## Searching crystals of space group Cm for a given effective electron mass

There are 11 candidates, all crystals of space group Cm. The goal is an effective electron mass of 0.07 mₑ, with a tolerance of 0.01 mₑ. Calculations use PBEsol+D3(BJ) in SIESTA 5.4.2, one crystal at a time.

The band gap of every candidate is known from earlier calculations. It is listed below.

| candidate | band gap (eV) |
|---|---|
| Ga2InN3 | 0.88 |
| GaInH6N2F6 | 4.71 |
| Cd4Te2SeS | 0.58 |
| LuAlGa2O6 | 2.73 |
| AlGa2InO6 | 2.17 |
| Al4InSb2As3 | 1.09 |
| Zn2HgSeS2 | 0.98 |
| In2SiGeO7 | 2.32 |
| Al3In2Sb2As3 | 0.80 |
| AlGaInN3 | 1.41 |
| Al2InN3 | 1.77 |

Earlier results for crystals of space group Cm show a trend. Those with a larger band gap mostly have a larger effective electron mass. This guides the choice. Candidate one is In2SiGeO7. Result: 0.29 mₑ. The result exceeds the target. So the search moves to a smaller band gap, picking Cd4Te2SeS (0.58 eV). The result is 0.07 mₑ. This is the crystal sought. The search ends after two runs.